**Tuning the volume per atom of Cr2Al (I4/mmm) by strain along [001] under uniaxial stress**

Target: a volume per atom of 11.91 Å³ for Cr2Al (I4/mmm), within 0.01 Å³. Variable: strain along [001] under uniaxial stress. Method: LDA in VASP. Only the following settings are available: 0, +0.5, +1 and +1.5 %.

A first calculation at 0 % yields 11.88 Å³.

Because stretching a crystal usually gives it more volume and the current value is too low, the next setting to try is +0.5 %. This yields 11.91 Å³. The tolerance is met. The search stops here.